Which of 9 crystals of three elements has a Fermi velocity of 1.925 ×10⁵ m/s, within 0.200 ×10⁵ m/s? The Fermi velocity is calculated with PBEsol+D3 in GPAW, one candidate at a time. Before these calculations, all structures had been relaxed with PBEsol. For guidance, the mean atomic mass of each candidate is given here.

| candidate | mean atomic mass (u) |
|---|---|
| CuAuSb2 (P-3m1) | 126 |
| SrMg2Pb (P4/mmm) | 86 |
| InAgSe2 (R-3m) | 95 |
| AgAuO2 (P-3m1) | 84 |
| SrMg2Tl (P4/mmm) | 85 |
| CuAuO2 (P-3m1) | 73 |
| CuAuSn2 (P-3m1) | 124 |
| GaCuO2 (R3m) | 41 |
| SrMg2In (P4/mmm) | 63 |

Earlier results for crystals of three elements show that a higher mean atomic mass mostly goes with a higher Fermi velocity. This guides the choice.

First calculated is InAgSe2: 4.846 ×10⁵ m/s. Since the result lies above the target, CuAuO2 comes next, with a lower mean atomic mass of 73 u. Its value is 2.186 ×10⁵ m/s. The last two results, joined by a straight line, place the target at a mean atomic mass of about 71 u. SrMg2In, at 63 u, is nearest and gives 6.923 ×10⁵ m/s. The result for SrMg2In moved away from the target, against the rule of thumb, so the mean atomic mass is not all that counts. The search goes on. A lower mean atomic mass should lower the result, so GaCuO2 (41 u) follows and gives 1.831 ×10⁵ m/s. The search ends here. This crystal meets the target of 1.925 ×10⁵ m/s.